Which pressure gives Ba2TiRuO6 (P4/mmm) a mean nearest-neighbour distance of 2.160 Å, to within 0.001 Å? Calculations with CHGNet 0.3.0 in the chgnet package are used to find out. Consider only 0, 2, 4 and 6 GPa, since runs at any other setting are not possible here.

The first run, at 2 GPa, gives 2.169 Å. With the value too high, the next setting is chosen on the side indicated by the fact that pressure usually brings the atoms closer together. This is 6 GPa, and the result is 2.153 Å. From the last two runs, a linear estimate gives 4.2 GPa. The run at the nearest setting, 4 GPa, yields 2.160 Å. The tolerance is satisfied, and the search is complete.